This part of the report searches for the share of Br replaced by H that gives KBr (rock salt) an electronic permittivity of 2.85, within 0.01, based on calculations with PBEsol in Quantum ESPRESSO 7.5. Only the settings 0, 25, 50, 75 and 100 % were available for the runs.

The search begins at 50 %, where the result is 2.71.

Since the value is too low and a single run cannot tell which direction to move in, a second run at 25 % was needed, and it gives 2.67.

The previous step went the wrong way, and so the next run at 75 %, on the other side, gives 2.76.

Since the last change moved the value the right way but not far enough, I went further to 100 %, where the result is 2.85.

This is close enough to the target of 2.85, so the search ended after four runs.